Among 10 crystals that contain thallium, a crystal with a bulk modulus of 116 GPa ± 5 GPa is sought. Candidates are calculated one by one with PBEsol in VASP 6.6.1.

The volume per atom of each candidate, known from earlier calculations, is listed below.

| candidate | structure | volume per atom (Å³) |
|---|---|---|
| KTlI2 | P-3m1 | 42.3 |
| GaTlSb2 | P4/mmm | 25.8 |
| Tl2CdTe4 | I-4 | 35.0 |
| TaTlPt | half-Heusler | 20.3 |
| NaIn2TlC2 | P-6m2 | 19.8 |
| GaInTl2Se4 | I-42m | 26.3 |
| MgZrTlIr | F-43m | 18.0 |
| TlBiO3 | cubic perovskite | 15.3 |
| TlBr | rock salt | 35.3 |
| Tl2BrCl | R-3m | 33.4 |

Earlier results for crystals that contain thallium show that those with a larger volume per atom mostly have a lower bulk modulus. This guides the choice of candidates. First, KTlI2 is calculated, giving 15 GPa. The value is below the target. The next candidate, GaTlSb2, has a smaller volume per atom (25.8 Å³) and gives 50 GPa. Below target, so the next choice is TlBiO3, with a smaller volume per atom of 15.3 Å³. It yields 113 GPa. This meets the target within the tolerance, and the search among the crystals ends here.